# Looking through films with (11-20) faces for a given ionisation energy

The question is which of 9 films with (11-20) faces has an ionisation energy of 4.752 eV, within 0.040 eV. I calculated the ionisation energy for one candidate at a time, with PBEsol in the unnamed code.

The band gap of every candidate is already known from earlier calculations. I have listed them below.

| candidate | crystal structure | film | band gap (eV) |
|---|---|---|---|
| NaNbO3(11-20) | R3c | 5.5 Å | 3.354 |
| Al3GaP2N2(11-20) | P3m1 | 5.2 Å | 1.293 |
| Zn2BeTeSe2(11-20) | P3m1 | 6.0 Å | 1.676 |
| In4As2PN(11-20) | R3m | 4.1 Å | 1.554 |
| ScZnAlO4(11-20) | R3m | 4.8 Å | 2.897 |
| BaAgP(11-20) | P6_3/mmc | 4.4 Å | 0.861 |
| ScInS2(11-20) | P6_3/mmc | 3.7 Å | 1.909 |
| GaAlAs2(11-20) | P3m1 | 16.0 Å | 1.057 |
| AlGaIn2Sb4(11-20) | P3m1 | 6.7 Å | 0.531 |

Among films with (11-20) faces, a larger band gap mostly goes with a higher ionisation energy. That is what earlier results show. It guided my choice here.

The first candidate is BaAgP(11-20). Its ionisation energy comes out as 3.260 eV. The result is below the target. I moved to a crystal with a larger band gap, ScZnAlO4(11-20) with 2.897 eV. It comes out at 5.777 eV. The linear estimate from the last two results points to a band gap near 2.068 eV. The closest remaining candidate is ScInS2(11-20), with 1.909 eV. Its result is 5.394 eV. The value is too high. Next came GaAlAs2(11-20), with a smaller band gap of 1.057 eV. That gives 5.120 eV. The short answer is that the search found nothing. In total it took four runs. Based on what we computed and on the search rule, the band gap we need lies between 0.861 eV and 1.057 eV. I went through the candidates we had not tried yet. None of them has a band gap in that range. The best we got was 5.120 eV, for GaAlAs2(11-20).